Using PBE in VASP, the effective hole mass of 11 crystals that contain nitrogen is calculated one candidate at a time until one lies within 0.040 mₑ of 1.048 mₑ. The table below lists the band gap of each candidate from earlier calculations.

| candidate | band gap (eV) |
|---|---|
| Mg4Zr2SiSnN8 (P1) | 2.34 |
| K2Li2HfTiN4 (I-42m) | 2.00 |
| Y2ScInN4 (I-4m2) | 0.83 |
| Ta3Al3N8 (R-3m) | 1.36 |
| MgZnSi2N4 (Pc) | 3.37 |
| RbTiCuN2 (P-4m2) | 0.75 |
| YSc9Ga2N12 (C2/m) | 0.42 |
| Al6Ga2P7N (Cm) | 0.60 |
| Sc4AlIn2N7 (R3m) | 0.99 |
| AlB2PN2 (I-4m2) | 1.07 |
| YInN2 (P-4m2) | 0.52 |

The choice is guided by earlier results for crystals that contain nitrogen, in which a larger band gap mostly coincides with a larger effective hole mass. For the first candidate, Mg4Zr2SiSnN8, the effective hole mass comes out as 2.259 mₑ. This is too high, so a crystal with a smaller band gap is next: YSc9Ga2N12, with a band gap of 0.42 eV. It gives 0.348 mₑ. A linear estimate from the last two results places the target near a band gap of 1.12 eV. The closest remaining candidate is AlB2PN2, at 1.07 eV, with 0.393 mₑ. Being below the target, this calls for a larger band gap. K2Li2HfTiN4, at 2.00 eV, gives 1.033 mₑ. This crystal meets the target of 1.048 mₑ within the tolerance, and the search stops.